Calculations with r2SCAN in VASP serve to determine the pressure at which In2NiCu2Ag3 (R3m) reaches a lattice parameter c of 21.556 Å, within 0.050 Å. Calculations can be carried out only at the following settings: 0, 5, 10, 15 and 20 GPa.

At 0 GPa, the first run gives 22.146 Å. Physically, pressure usually shortens the lattice parameters. The value so far being too high, the next run uses 5 GPa and produces 21.816 Å.

Next, a linear estimate through the last two runs gives about 8.9 GPa, so the run is made at 10 GPa, the nearest available. It gives 21.553 Å. That result lies within the tolerance, so the search stops here after three runs.